Target: a lattice parameter c of 7.8395 Å for Co3RuSi4 (R3), within 0.0090 Å. The setting varied is share of Si replaced by Al, and the lattice parameter c is calculated with PBEsol using VASP 6.6.1. Runs are available only at 0, 6.25, 12.5 and 25 %.

First, at 12.5 %: 7.8908 Å. Too high. With only one point the direction is unclear, so 0 % was tried next, giving 7.7969 Å. A straight line through the last two runs reaches the target at about 5.7 %. The nearest available setting is 6.25 %, which gives 7.8446 Å. This lies within tolerance of the target of 7.8395 Å, and the search ends after three runs.

Run log, in chronological order:

```
share replaced (%)   c (Å)
12.5                7.8908
0                   7.7969
6.25                7.8446
```